I want to find which of 12 crystals of three elements has a band gap of 2.15 eV, within 0.10 eV. I calculate the band gap for one candidate at a time with r2SCAN+D3(BJ) in VASP. The structures are not relaxed at this level. I took them from a PBEsol relaxation done beforehand. The table below gives the mean atomic mass of each candidate, which I already had.

```
candidate  structure  mean atomic mass (u)
GaInO3      P6_3/mmc                    47
InAlSb2        F-43m                    96
Al6GaN7          R3m                    24
Ga5As3P2          Cm                    64
B2PN            R-3m                    17
NdAuSn        P6_3mc                   153
Ga4Sb3N        P-4m2                    82
InAu3O2         Pmma                   123
Cd4Se3S           Pm                    90
Ca2HN          P-3m1                    24
GaAlN2        Pmc2_1                    31
EuZnSn          Immm                   112
```

I go by a trend among crystals of three elements: a higher mean atomic mass usually comes with a smaller band gap.

Candidate 1 is InAu3O2. Result: 0.00 eV. The result is below the target, so I picked GaInO3, with a lower mean atomic mass of 47 u. Result: 2.17 eV. Good enough: this crystal meets the target, and it took two runs.